Which of 9 crystals of space group Pm that contain nitrogen has an effective electron mass of 0.29 mₑ, within 0.01 mₑ? The effective electron mass is calculated with PBEsol in SIESTA, one candidate at a time.

Values of the band gap from earlier calculations are collected below for all candidates.

<table>
<tr><th>candidate</th><th>band gap (eV)</th></tr>
<tr><td>Hf3Si2GeN8</td><td>1.7</td></tr>
<tr><td>SiGeSn4N8</td><td>0.9</td></tr>
<tr><td>Li2SeC2SN2</td><td>4.1</td></tr>
<tr><td>MgGa2SnN4</td><td>0.8</td></tr>
<tr><td>HfSi2GeSn2N8</td><td>1.3</td></tr>
<tr><td>Hf2Si2GeSnN8</td><td>1.4</td></tr>
<tr><td>Si3GeSn2N8</td><td>2.1</td></tr>
<tr><td>ZrZnAl2N4</td><td>2.5</td></tr>
<tr><td>Si5GeN8</td><td>3.9</td></tr>
</table>

For crystals of space group Pm that contain nitrogen, earlier results indicate that the effective electron mass is mostly larger where the band gap is larger, which informs the choice of candidate. The search begins with Hf3Si2GeN8, which gives 0.41 mₑ. Too high. Next comes Hf2Si2GeSnN8, whose band gap is smaller at 1.4 eV, and it gives 0.36 mₑ. Using a straight line through the last two results, the target band gap is about 1.0 eV. Among the remaining candidates SiGeSn4N8 is closest, at 0.9 eV, and yields 0.18 mₑ. The last two results, joined by a straight line, suggest a band gap near 1.2 eV. Next is HfSi2GeSn2N8 (1.3 eV), the closest remaining, with 0.29 mₑ. That value lies within the tolerance, and the search among crystals ends here after four runs.